The question is at which strain along [1-100] under uniaxial stress the mean nearest-neighbour distance of Sr3CrN3 (P6_3/m) reaches 2.1245 Å, within 0.0004 Å. I answered it with calculations using PET-OMat-S in UPET 0.3.1. Keep in mind that calculations could only be done for 0, +1, +2 and +3 %.

First try: +3 %, which gives 2.1159 Å. With the first run at the end of the range already too low, the search could only move one way. Running +1 % gave 2.1218 Å. A straight line through the last two runs reaches the target at about +0.1 %. The nearest available setting is 0 %, which gives 2.1248 Å. That matches 2.1245 Å within tolerance, so the search is done.

If you want to check the numbers, every run is in the table below, in the order of the steps above.

```
strain (%),mean nearest-neighbour distance (Å)
3,2.1159
1,2.1218
0,2.1248
```